**Finding the strain along [0001] under uniaxial stress that gives SnGeSiC (R3m) the wanted uniaxial stress**

The task here is to find the strain along [0001] under uniaxial stress at which SnGeSiC (R3m) has a uniaxial stress of 2.587 GPa, allowing 0.500 GPa either way. The calculations use LDA in CP2K. The settings at which I am able to carry out runs are -2, -1, +1 and +2 %.

The first run, at -2 %, gives -4.824 GPa.

My result is too low at this point. Since more stretching needs more tensile stress, the next setting should be -1 %. It gives -2.379 GPa.

The linear estimate from the last two runs puts the target at about +1.0 %. The nearest setting I can use is +1 %, and there I get 2.256 GPa.

With this I have reached 2.587 GPa within the tolerance, after three runs in all.